# Tuning the mean nearest-neighbour distance of Al4GaP5 (Imm2) by pressure

Goal: the pressure at which the mean nearest-neighbour distance of Al4GaP5 (Imm2) reaches 2.3508 Å, within 0.0007 Å. Calculations use PET-OMAD-S in UPET 0.3.1. The choice is limited to 0, 0.5, 1 and 1.5 GPa. Runs at other settings are not possible.

Run 1, at 0 GPa: 2.3644 Å. Pressure usually brings the atoms closer together. The value so far is too high. So 0.5 GPa is tried next. It gives 2.3596 Å. A straight line through the last two runs reaches the target at about 1.42 GPa. The nearest available setting is 1.5 GPa. It gives 2.3504 Å. The value is within the tolerance. The target was 2.3508 Å. Runs made: three runs.